Which biaxial strain in the (100) plane gives AlGa2As2P (I-4m2) a minimum direct gap of 1.95 eV, within 0.04 eV? Runs with HSE06@PBE in GPAW 26.7.0 are carried out until this is settled. The crystal structures had been relaxed with PBEsol before these calculations. The setup permits calculations at -3.6, -2.4, -1.2 and 0 %, and no other values can be chosen.

We begin at 0 % and obtain 2.14 eV.
An initial value above the target, obtained at the limit of the range, left settings on only one side to try. Next was −2.4 %: 1.84 eV.
From the last two runs, a linear estimate gives about −1.5 %. The next run is made at −1.2 %, the setting closest to it, with the result 2.05 eV.
Although the target of 1.95 eV lies between the results for −2.4 % and −1.2 %, which are adjacent among the available settings, neither is close enough. Setting −1.2 % comes closest, with 2.05 eV. Interpolating linearly, the target would be reached at about −1.8 %.